We want a minimum direct gap of 3.680 eV for Ba3Ta2CdO9 (P-3m1), within 0.009 eV. The setting to change is the biaxial strain in the (0001) plane. All runs are PBE calculations in VASP 6.6.1. The available settings are -0.75, 0, +0.75 and +1.5 %. Runs at any other setting are not possible.

We start at 0 %. The result is 3.625 eV.
This lies below the target. A second run at -0.75 % shows the direction. It gives 3.680 eV.
That is within the tolerance, so the search stops here.